Calculations with PBE in the unnamed code are used to search 13 crystals with the wurtzite structure for one whose maximum zone-centre phonon frequency without LO shift comes to 149.9 cm⁻¹, allowing a deviation of 20.0 cm⁻¹, with one candidate calculated at a time. The table below gives the volume per atom of the candidates, taken from earlier calculations.

```
candidate  volume per atom (Å³)
MgO                      12.182
BN                        5.969
AlSb                     30.138
ZnO                      12.327
ZnSe                     23.576
SnC                      16.414
CuO                      11.548
AlP                      20.884
CuI                      28.089
ZnS                      20.184
WN                       11.864
CuCl                     19.955
AlAs                     23.492
```

The choice of candidates is guided by earlier results for crystals with the wurtzite structure, in which the maximum zone-centre phonon frequency without LO shift is mostly lower where the volume per atom is larger.

Starting with ZnO, the calculation gives a maximum zone-centre phonon frequency without LO shift of 508.5 cm⁻¹.

Because the value exceeds the target, AlAs is tried next, since its volume per atom of 23.492 Å³ is larger. It returns 349.2 cm⁻¹.

The result is too high, so a candidate with a larger volume per atom is needed, and CuI, at 28.089 Å³, gives 136.4 cm⁻¹.

It follows that this is the crystal being looked for, found after three runs.